In this section I try to find which of 10 crystals that contain titanium has a density of 2.17 g/cm³ to within 0.10 g/cm³, calculating the density of one candidate after another with PET-MAD-S 1.6 in UPET. The following table gives the mean atomic mass of each candidate, which was known before the search.

| candidate | mean atomic mass (u) |
|---|---|
| TiTaSi2 (Pmmm) | 71 |
| Ti3SnO8 (P3m1) | 33 |
| Ti2GaC (R-3m) | 44 |
| TiGa6W (C2/m) | 81 |
| TiNbC (R3m) | 51 |
| ZrHfTiGeO8 (I-4) | 43 |
| TiNbGa6 (C2/m) | 70 |
| Zr2Ti2NbN5 (C2/m) | 44 |
| TiAlCuW (F-43m) | 81 |
| HfTiWMoSi4 (Pmm2) | 77 |

Among crystals that contain titanium, previous results suggest that when the mean atomic mass is higher, the density is mostly higher too, so this relation was used to select candidates.

1. Starting with TiNbGa6, the density comes out as 7.48 g/cm³.
2. The value is above the target, so the search moves to a candidate with a lower mean atomic mass. This is Ti3SnO8, whose mean atomic mass is 33 u, and it gives 2.14 g/cm³.

That is within the tolerance, which identifies this crystal as the one being searched for.